Using PBE in GPAW, we calculated the net spin moment per atom for one candidate at a time in order to find which of 14 crystals of space group C2/m that contain oxygen reaches 0.256 μB within 0.030 μB.

Values of mean nearest-neighbour distance for each candidate, taken from earlier calculations, are listed below.

<table>
<tr><th>candidate</th><th>mean nearest-neighbour distance (Å)</th></tr>
<tr><td>NaNiO2</td><td>2.0208</td></tr>
<tr><td>Sc2CoRuO6</td><td>1.9400</td></tr>
<tr><td>La2AlRuO6</td><td>2.0298</td></tr>
<tr><td>La2AlNiO6</td><td>2.0046</td></tr>
<tr><td>MnH4Cl2O2</td><td>1.3902</td></tr>
<tr><td>Sc2NbCoO6</td><td>2.0016</td></tr>
<tr><td>V2MnO6</td><td>1.7595</td></tr>
<tr><td>NaFeO2</td><td>2.1364</td></tr>
<tr><td>La2AlFeO6</td><td>2.0331</td></tr>
<tr><td>Ti2VWO8</td><td>1.9581</td></tr>
<tr><td>MnH4Br2O2</td><td>1.4243</td></tr>
<tr><td>V2Mn2O7</td><td>1.8125</td></tr>
<tr><td>Sr2RuSnO6</td><td>2.1176</td></tr>
<tr><td>Mn2P2O7</td><td>1.6605</td></tr>
</table>

Among crystals of space group C2/m that contain oxygen, earlier results show that a larger mean nearest-neighbour distance generally goes with a smaller net spin moment per atom. This trend guided the choice of candidates.

The first candidate, La2AlRuO6, gave a net spin moment per atom of 0.100 μB. The result lies below the target. The next candidate, Sc2CoRuO6, has a smaller mean nearest-neighbour distance (1.9400 Å) and gave 0.300 μB. Fitting a straight line to the last two results suggests a mean nearest-neighbour distance of roughly 1.9598 Å. Ti2VWO8, at 1.9581 Å, is the closest of the candidates left and gave 0.232 μB. As the value lies within the tolerance, this is the crystal sought, found after three runs.